Crystals of space group R3m: screening by minimum optical phonon frequency

Candidates are 11 crystals of space group R3m. Want minimum optical phonon frequency at 81.06 cm⁻¹, within 4.00 cm⁻¹. PBEsol in GPAW, one at a time.

Earlier calculations give the mean nearest-neighbour distance of each candidate. They are listed below.

```
candidate  mean nearest-neighbour distance (Å)
GaAlSb2                                  2.652
MgHgSe2                                  2.598
MgHgTe2                                  2.796
Bi3Sb                                    3.038
BeGeAsP                                  2.238
Si2GeSn                                  2.424
SiPbC2                                   1.970
Si3Ge7                                   2.417
CaSiGe                                   2.670
MgHgS2                                   2.475
SnPb3Te4                                 3.180
```

Earlier results on crystals of space group R3m: as the mean nearest-neighbour distance rises, the minimum optical phonon frequency mostly falls. A larger mean nearest-neighbour distance usually means a lower minimum optical phonon frequency. This guides which candidate to try. Started with Bi3Sb. Got 48.95 cm⁻¹. This is below the target, so a crystal with a smaller mean nearest-neighbour distance is next: MgHgTe2, with 2.796 Å. It gives 26.39 cm⁻¹. MgHgTe2 breaks the trend. Cannot rely on mean nearest-neighbour distance alone. Search goes on. Under target, so smaller mean nearest-neighbour distance next. Candidate Si3Ge7, mean nearest-neighbour distance 2.417 Å. Result: 46.97 cm⁻¹. Too low a result points to a smaller mean nearest-neighbour distance, and BeGeAsP, at 2.238 Å, is calculated next, yielding 79.57 cm⁻¹. This is the one. We stop here.